**Search over strain along [0001] under uniaxial stress for a target mean nearest-neighbour distance of Zr4HfN5 (R-3m)**

The question addressed is at which strain along [0001] under uniaxial stress the mean nearest-neighbour distance of Zr4HfN5 (R-3m) reaches 2.2868 Å, within 0.0009 Å. This is answered by PET-MAD-S 1.6 calculations in UPET 0.3.1. The choice of setting is confined to -1.5, 0, +1.5 and +3 %, as runs cannot be performed anywhere else.

A first run was made at 0 %, giving 2.2799 Å. With the value so far being too low, the search is moved towards +1.5 %, because stretching a crystal usually moves its atoms apart. This run gives 2.2840 Å. Drawing a straight line through the last two results gives about +2.5 % for the target. At +3 %, the nearest setting available, 2.2886 Å was found. Between the neighbouring settings +1.5 % and +3 %, the results pass the target of 2.2868 Å, yet neither is within the tolerance. It is estimated by linear interpolation that the target is reached at about +2.4 %. The closest value obtained is 2.2886 Å, with +3 %.